I wanted to know at which share of B replaced by Al the band gap of BN (P-6m2) would come to 1.9 eV, within 0.1 eV. This was worked out with rVV10 calculations in the unnamed plane-wave code. For this question, the available settings were 0, 16.7, 66.7, 83.3 and 100 %, and each run used one of these values.

The search began at 66.7 %, with a result of 2.4 eV. The value was above the target. Since one run could not show the direction, a second run was made at 100 %, which gave 1.9 eV. Since this lay within the tolerance, no further runs were needed, and two runs had been made in total.